At what pressure does the density of Si (Ia-3) reach 2.638 g/cm³, within 0.008 g/cm³? Calculations with WC in GPAW 26.7.0 answer this. Only 0, 1.5, 3 and 4.5 GPa are open to calculation.

The first setting tried is 4.5 GPa. It yields 2.706 g/cm³.

Current value: too high. Because pressure raises the density, we move to 1.5 GPa. Result: 2.623 g/cm³.

The results at 1.5 GPa and 4.5 GPa bracket the target. Next is 3 GPa, which lies between them. It gives 2.665 g/cm³.

1.5 GPa and 3 GPa are neighbours, and the target of 2.638 g/cm³ falls between their results. Neither is close enough. The better of the two is 1.5 GPa, at 2.623 g/cm³. Between them, a straight line crosses 2.638 g/cm³ at about 2.0 GPa.